The task: find the pressure that gives Ge2SnSe3 (C2/m) a lattice parameter b of 4.049 Å, within 0.007 Å. We use PET-OMat-S in UPET 0.3.1. Only the settings 0, 1.5, 3 and 6 GPa are available for a run, and the search stays within them.

At 0 GPa, the first calculation yields 4.091 Å. The current result is too high. Since pressure usually shortens the lattice parameters, the next run moves to 1.5 GPa, which gives 4.053 Å. This meets the target of 4.049 Å within the tolerance, after two runs in total.